To find the strain along [001] under uniaxial stress that brings the minimum direct gap of BaSrZrTiO6 (Pmm2) to 3.86 eV (tolerance 0.01 eV), we ran a series of HSE06 calculations in VASP 6.6.1. For the geometries, we relied on an earlier relaxation with PBEsol. Only the settings -2.4, -1.6, -0.8 and 0 % are accessible in the present set of runs.

Our initial setting of 0 % gives 3.97 eV. -0.8 % was tried next, because the first run, made at the end of the range of settings, gave a value that was too high and left candidates on one side only. It gave 3.93 eV. At -2.4 %, the setting closest to the linear estimate of -2.20 %, the result is 3.85 eV. The result agrees with the target of 3.86 eV within the tolerance, so the search stopped here.